This study seeks the strain along [100] under uniaxial stress that brings the density of Pd2Pt2Si3Ge (Pm) to 10.49 g/cm³, within 0.01 g/cm³, by means of PBEsol calculations with VASP. Runs could be performed exclusively at -3.6, -2.4, -1.2 and 0 %, and no intermediate settings were considered.

We begin at −3.6 %, which gives 10.61 g/cm³. The value obtained so far is too high. Since stretching a crystal usually lowers its density, the next run used −1.2 %, which gave 10.53 g/cm³. A straight line through the last two runs reaches the target at approximately 0.0 %. The nearest available setting, 0 %, gives 10.49 g/cm³. The value thus meets the target of 10.49 g/cm³ within the stated tolerance, and the search ends here after three runs.